# Finding the share of B replaced by Al that gives BN (P-6m2) the wanted lattice parameter a

For BN (P-6m2), the lattice parameter a should come to 2.8146 Å, within 0.0300 Å, and the task is to find the share of B replaced by Al that does this. Calculations are made with rev-vdW-DF2 in CP2K 2026.2. The setup allows runs at 0, 33.3, 50 and 83.3 %, with no settings in between or beyond these.

The first run, at 33.3 %, gives 2.7196 Å.

The value is too low, but one point does not show the direction. I try 0 % next, which gives 2.5155 Å.

From the last two runs, a linear estimate gives 49 %. The closest setting available is 50 %, and it gives 2.8305 Å.

The result is within the tolerance, so no further runs are needed. The search took three runs in total.